# Setting the volume per atom of Sr5Al9 (R-3m) by adjustment of share of Sr replaced by Ba

The task is to determine the share of Sr replaced by Ba at which the volume per atom of Sr5Al9 (R-3m) reaches 27.488 Å³, within 0.100 Å³. This is addressed by calculations with PBE in GPAW 26.7.0. Calculations are available only at the following settings: 0, 20, 60, 80 and 100 %.

An initial run is made at 100 % and gives 28.052 Å³. The opening run was placed at the end of the range and returned a value above the target. This leaves candidate settings on one side only. The run at 60 % follows and yields 27.112 Å³.

A linear estimate from the last two runs places the target near 76 %. The run is therefore made at 80 %, the closest available setting, and gives 27.504 Å³. This satisfies the tolerance, and the search is concluded.

The following table records all runs described above, in chronological order.

| share replaced (%) | volume per atom (Å³) |
|---|---|
| 100 | 28.052 |
| 60 | 27.112 |
| 80 | 27.504 |